The task is to find a crystal with a density of 15.70 g/cm³, within 0.40 g/cm³. There are 16 crystals of two elements to choose from. We calculate them one by one with PBE in CP2K 2026.2.

For each candidate we already know the mean atomic mass:

```
candidate	mean atomic mass (u)
Al3Cu (Cmmm)	36.1
WO3 (Pbcm)	58.0
Fe2Si (P6_3/mmc)	46.6
TiPd3 (Cu3Au type)	91.8
Bi4As (I4/mmm)	182.2
GeSn (wurtzite)	95.7
BP (NiAs type)	20.9
BN (rock salt)	12.4
Ni4Mo (I4/m)	66.1
Hf6C5 (C2/m)	102.8
VSi (Cmmm)	39.5
InHg (WC type)	157.7
TiSe (NiAs type)	63.4
PtMo (WC type)	145.5
RuGe (P6_3/mmc)	86.8
CO2 (P3_221)	14.7
```

The mean atomic mass helps us here. In earlier results for crystals of two elements, crystals with a higher mean atomic mass mostly also had a higher density.

Our first choice is Hf6C5. The calculated density is 12.51 g/cm³.

Too low. We need a higher mean atomic mass, so we take PtMo (145.5 u). It gives 15.53 g/cm³.

It is within the tolerance, so the search ends with this crystal.